## Searching crystals of two elements for a target maximum zone-centre phonon frequency without LO shift

The question here is which of 10 crystals of two elements has a maximum zone-centre phonon frequency without LO shift of 480.32 cm⁻¹, to within 10.00 cm⁻¹. We calculate the maximum zone-centre phonon frequency without LO shift for one candidate at a time with BLYP in SIESTA. The mean nearest-neighbour distance of each candidate is already known from earlier calculations and is listed below.

\begin{tabular}{lrr}
\hline
candidate & structure & mean nearest-neighbour distance (Å) \\
\hline
TiRu & CsCl type & 2.7063 \\
SnO2 & P4\_2/nmc & 2.1028 \\
TaC & rock salt & 2.2635 \\
TiCo & CsCl type & 2.6110 \\
Ti3Au & Cu3Au type & 2.9151 \\
Ti3Ag & Cu3Au type & 2.9289 \\
Ta2Rh & I4/mcm & 2.7102 \\
NbRe & Cmmm & 2.7942 \\
NbW & Cmmm & 2.8337 \\
CoRu & NiAs type & 2.6061 \\
\hline
\end{tabular}

Earlier results for crystals of two elements show that those with a larger mean nearest-neighbour distance mostly have a lower maximum zone-centre phonon frequency without LO shift, which guides the choice. We start with Ti3Ag, which gives 209.29 cm⁻¹. Too low, then, so we look for a smaller mean nearest-neighbour distance and pick TaC (2.2635 Å). The result is 498.44 cm⁻¹. Since the value is too high, a crystal with a larger mean nearest-neighbour distance comes next. That is TiCo, at 2.6110 Å, and it yields 209.32 cm⁻¹. Since the value is too low, a crystal with a smaller mean nearest-neighbour distance comes next. That is CoRu, at 2.6061 Å, and it yields 226.51 cm⁻¹. The search has ended without a match. Going by the results so far and the rule that guided the search, the crystal we are after should have a mean nearest-neighbour distance between 2.2635 Å and 2.6061 Å, but none of the untried candidates falls in that range. The nearest result was for TaC, at 498.44 cm⁻¹.